Here is how I found the biaxial strain in the (0001) plane at which TaWMoN3 (R3) has a volume per atom of 10.732 Å³, to within 0.020 Å³. All runs were done with optB88-vdW in VASP. The settings open to us are -1.5, -0.75, 0, +0.75 and +1.5 %, and no other values can be run.

The first setting was 0 %, with a result of 10.519 Å³. The value so far was too low, and since stretching a crystal usually gives it more volume, the next setting had to lie on the side that corrects this. I chose +0.75 %, which gave 10.629 Å³.

From a linear estimate based on the last two runs, the target should lie near +1.45 %, so I went to the nearest available setting, +1.5 %, and got 10.740 Å³. Since this lies within the tolerance, the search was complete after three runs.

Below is the full list of those runs, kept in the order in which they were made.

\begin{tabular}{lr}
\hline
strain (\%) & volume per atom (Å³) \\
\hline
0 & 10.519 \\
0.75 & 10.629 \\
1.5 & 10.740 \\
\hline
\end{tabular}